This search varies the biaxial strain in the (0001) plane for HoB2 (P6/mmm). The target is a volume per atom of 12.242 Å³, give or take 0.040 Å³. The calculations use PBE in VASP 6.6.1. The settings available for runs are -2, -1, 0, +1 and +2 %, and no others.

At 0 %, the first run yields 11.883 Å³.

So far the result is too low. Since stretching a crystal usually gives it more volume, the next run uses +1 %. The result is 12.072 Å³.

A linear estimate from the last two runs points to about +1.9 %. We run at +2 %, the closest setting available. The result is 12.266 Å³.

This result meets the target. The search stops after three runs.